# Finding the pressure that gives NbC (rock salt) a chosen maximum zone-centre phonon frequency without LO shift

Runs in GPAW with PBEsol are used to find the pressure at which the maximum zone-centre phonon frequency without LO shift of NbC (rock salt) comes to 554 cm⁻¹, to within 1 cm⁻¹. The choice is restricted to 0, 1.5, 3 and 4.5 GPa.

The first run, at 0 GPa, gives 545 cm⁻¹. 1.5 GPa comes next and gives 550 cm⁻¹. The opening run, made at the end of the range, came out too low, which left only one direction to search. The last two runs, joined by a straight line, point to about 2.7 GPa. The run is made at 3 GPa, the nearest setting, and gives 554 cm⁻¹. This lies close enough to the target of 554 cm⁻¹, and the search stops after three runs.